**A search over the thickness of a film with (11-20) faces for a target mean nearest-neighbour distance of Co2Ni2Pt (R3m)**

We seek the thickness of a film with (11-20) faces at which Co2Ni2Pt (R3m) has a mean nearest-neighbour distance of 2.366 Å. A deviation of 0.002 Å is accepted. The mean nearest-neighbour distance is calculated with PBEsol, using the unnamed plane-wave code. Only the settings 3.9, 5.1, 6.4 and 7.7 Å can be computed. Values between them are not available.

The first run, at 7.7 Å, gives 2.378 Å. The value from the first run is too high. That run used the outermost setting, so nothing lies further in that direction. We therefore turn to 5.1 Å, and obtain 2.366 Å. This is within the tolerance. No further run is needed.